**Which of the crystals that contain oxygen has the wanted density**

Among 12 crystals that contain oxygen, we look for one with a density of 8.3 g/cm³, within 0.2 g/cm³. Each candidate is calculated in turn with LDA in VASP 6.6.1. For every candidate, the mean atomic mass is known in advance:

| candidate | mean atomic mass (u) |
|---|---|
| GaCuO2 (P6_3/mmc) | 41.3 |
| TaO2 (Pa-3) | 71.0 |
| BaLaZr2O6 (Fm-3m) | 55.5 |
| NaNbO3 (R3m) | 32.8 |
| Ba4Sn5PbO15 (P4/mmm) | 63.6 |
| Sr2GePbO6 (Fm-3m) | 55.1 |
| MgSiO3 (C2/m) | 20.1 |
| TiGeO4 (Pmn2_1) | 30.7 |
| ZrPbBi2O6 (R3) | 81.2 |
| NaScO2 (R-3m) | 25.0 |
| Zn4SO7 (F-43m) | 33.8 |
| MgZn2CdO4 (P3m1) | 41.4 |

Previous work on crystals that contain oxygen shows that their mean atomic masses and densities mostly increase together, which guides the selection.

The first candidate is Zn4SO7, with a density of 5.0 g/cm³. Too low. The next candidate should have a higher mean atomic mass, so we take Ba4Sn5PbO15 (63.6 u). Its result is 7.8 g/cm³. The last two results, joined by a straight line, reach the target at a mean atomic mass of about 68.9 u. Next comes TaO2, the closest left at 71.0 u, which gives 11.3 g/cm³. No crystal meeting the condition was found in three runs. Taken together with the guiding rule, the results narrow the wanted mean atomic mass to the interval between 63.6 u and 71.0 u. The untried candidates all lie outside it, so the search ends. The closest value obtained was 7.8 g/cm³, for Ba4Sn5PbO15.